Finding the strain along [010] under uniaxial stress that gives Zr3Hf3N4O6 (Cm) the right volume per atom

The aim here is to find the strain along [010] under uniaxial stress at which the volume per atom of Zr3Hf3N4O6 (Cm) reaches 14.209 Å³, within 0.008 Å³. Calculations with r2SCAN in VASP 6.6.1 provide the answer. Because runs can only be performed at 0, +1, +2 and +3 %, the question comes down to choosing among these settings.

At 0 %, the opening run comes out at 14.043 Å³.

So far the result is too low. Physics offers a guide here: stretching a crystal usually gives it more volume. Following that hint, the next run uses +1 % and yields 14.095 Å³.

Fitting a straight line to the last two points puts the target near +3.2 %. At +3 %, the nearest setting available, the result is 14.206 Å³.

That falls inside the tolerance, which brings the search to a close.